Which of 10 crystals that contain lead has a formation energy of −0.420 eV/atom, within 0.080 eV/atom? To find out, we calculate the formation energy with PBE in Quantum ESPRESSO 7.5 for one candidate after another.

For each candidate, the volume per atom from earlier calculations is as follows.

| candidate | structure | volume per atom (Å³) |
|---|---|---|
| YCoPb5 | P4/mmm | 26.856 |
| BaSn2PbO6 | Pmm2 | 14.516 |
| HfTiPb2O6 | I4/m | 13.335 |
| Li2PbPN | P4/mmm | 15.561 |
| Zn2Pb3Se2S3 | R3m | 26.549 |
| YGaPbO4 | I4mm | 13.652 |
| Pd2PbAs2 | P4/nmm | 20.370 |
| ZrSnPb2O6 | Fm-3m | 14.315 |
| Ca6SnPbO2 | Fm-3m | 22.907 |
| Cs2Pb2Br3Cl3 | Amm2 | 39.056 |

For crystals that contain lead, earlier results suggest that a larger volume per atom usually comes with a higher formation energy, and the search follows this.

The first candidate is ZrSnPb2O6, whose formation energy comes out at −1.908 eV/atom.

Too low. Moving to a larger volume per atom, the search takes YCoPb5, at 26.856 Å³, which returns 0.009 eV/atom.

A linear estimate from the last two results points to a volume per atom of about 24.049 Å³. The closest candidate left is Ca6SnPbO2, at 22.907 Å³. It gives −1.595 eV/atom.

A straight line through the two latest results meets the target at a volume per atom of about 25.800 Å³, so the next candidate is Zn2Pb3Se2S3, at 26.549 Å³. It yields −0.472 eV/atom.

That matches the target of −0.420 eV/atom, so this crystal is the one sought.